## Matching a target lattice parameter a of YScAlN3 (C2/m) through adjustment of the pressure

This section seeks the pressure for which YScAlN3 (C2/m) attains a lattice parameter a of 10.455 Å, allowing a deviation of 0.006 Å. The lattice parameter a is calculated with PET-OMAD-S using UPET. Runs were possible at 0, 1.5, 3 and 6 GPa only, and the discussion below is confined to these settings.

A first run is made at 0 GPa, yielding 10.573 Å.
At 3 GPa, the calculation gives 10.510 Å. This setting was selected because the preceding value was too high and because pressure usually shortens the lattice parameters.
Drawing a straight line through the two most recent results, the target would be met at approximately 5.6 GPa. The calculation is therefore made at 6 GPa, the nearest available setting, and gives 10.452 Å.
This is sufficiently close to the target value of 10.455 Å, and the search ends here.